Screening crystals that contain nitrogen for a target band gap

The task is to find, among 13 crystals that contain nitrogen, one with a band gap of 3.599 eV, within 0.200 eV. Candidates are calculated one after another with rSCAN in GPAW 26.7.0. The structures were not relaxed with the method used for these calculations. They come from an earlier relaxation with PBEsol. We already have the mean atomic mass for each crystal, as follows.

\begin{tabular}{lrr}
\hline
candidate & structure & mean atomic mass (u) \\
\hline
AlGaIn4N6 & Pm & 53.3 \\
Si3N4 & I-43d & 20.0 \\
TiPtN2 & R-3m & 67.7 \\
Ga3InAsN3 & P3m1 & 55.1 \\
ZrHfN2 & P-6m2 & 74.4 \\
GaAlN2 & Cm & 31.2 \\
Nb2MoN3 & P-6m2 & 54.0 \\
InNi3N & Pm-3m & 61.0 \\
MgGeN2 & R3m & 31.2 \\
AlGa5N6 & P3m1 & 38.3 \\
LiSi2N3 & Cmc2\_1 & 17.5 \\
Al2Ga3InAs2N4 & P1 & 48.7 \\
InB3AsN3 & P3m1 & 33.0 \\
\hline
\end{tabular}

Earlier results for crystals that contain nitrogen show that those with a higher mean atomic mass mostly have a smaller band gap, and we use this to guide the choice.

We start with TiPtN2, which gives 0.000 eV.

Because the last result is too low, the next choice is AlGa5N6, a crystal with a lower mean atomic mass (38.3 u). It gives 2.784 eV.

The result is too low. Going to a lower mean atomic mass leads us to GaAlN2 (mean atomic mass 31.2 u), with a result of 3.539 eV.

This crystal therefore meets the target of 3.599 eV, and the search is complete.